The aim here is to find the biaxial strain in the (0001) plane for which KLaS2 (R-3m) has a volume per atom of 28.8 Å³, to within 0.1 Å³. Calculations were carried out with UPET at the PET-OMAD-S level. Runs are available at 0, +1.5, +3 and +4.5 % and at no other settings.

Starting at 0 %, we obtain 28.3 Å³. The current value is too low. As stretching a crystal usually gives it more volume, the appropriate next setting is +3 %, and this yields 29.3 Å³. The last two values, joined by a straight line, point to about +1.5 %. Since +1.5 % is the closest available setting, it was used next and gives 28.8 Å³. With the target of 28.8 Å³ now matched within the tolerance, the search ends after three runs.